Which of 8 crystals with the zinc-blende structure that contain selenium has a maximum zone-centre phonon frequency without LO shift of 167 cm⁻¹, within 6 cm⁻¹? We calculate the maximum zone-centre phonon frequency without LO shift with r2SCAN in VASP 6.6.1, one candidate at a time. The table below lists the volume per atom for every candidate, taken from earlier calculations.

| candidate | volume per atom (Å³) |
|---|---|
| ZnSe | 22.7 |
| CdSe | 28.9 |
| MnSe | 26.0 |
| BeSe | 17.2 |
| NiSe | 18.4 |
| MgSe | 26.2 |
| PbSe | 40.1 |
| HgSe | 29.7 |

The choice of the next candidate follows a trend seen in earlier results for crystals with the zinc-blende structure that contain selenium: a larger volume per atom mostly comes with a lower maximum zone-centre phonon frequency without LO shift.

For MgSe, our first candidate, the calculation yields 274 cm⁻¹.

This result is too high, so we turn to a crystal with a larger volume per atom: HgSe, whose volume per atom is 29.7 Å³. It gives 116 cm⁻¹.

The last two results, joined by a straight line, point to a volume per atom of about 28.6 Å³. Of the candidates left, CdSe (28.9 Å³) comes closest, and its calculation returns 163 cm⁻¹.

The result meets the target of 167 cm⁻¹, so this crystal is the one sought.